Using PET-OMat-S in UPET 0.3.1, we search for the pressure at which the volume per atom of GeSn6C5 (P3m1) equals 18.2 Å³ to within 0.1 Å³. Here the choice is limited: a run can be performed at 0, 2, 4 and 8 GPa, and at no other setting.

At 8 GPa, the first calculation gives a value of 16.9 Å³. So far the result is too low. Physics tells us that pressure lowers the volume per atom, and following that hint we move to 2 GPa, where the value comes out at 17.8 Å³.

By a linear estimate from the last two runs, the target should lie at about -0.7 GPa. The run at 0 GPa, the nearest setting available, gives 18.2 Å³. The result therefore lies close enough to the target of 18.2 Å³, and we stop after three runs.